The goal is the share of Ir replaced by Ag at which Ir (fcc) has a lattice parameter a of 3.8364 Å, to within 0.0100 Å. Each run uses PBEsol in VASP. Runs are possible only at 0, 25, 75 and 100 %.

Start at 100 %. This gives 4.0531 Å. The result is too high, and the first run sat at the edge of the range. So only one direction is left. Running 75 % gives 3.9866 Å.

Assuming a straight line through the last two runs, the target falls at about 19 %. The nearest setting, 25 %, gives 3.8816 Å. A straight line through the last two results points to 3 %. The nearest setting we can use is 0 %. It gives 3.8332 Å. Close enough to the target of 3.8364 Å. The search ends after four runs.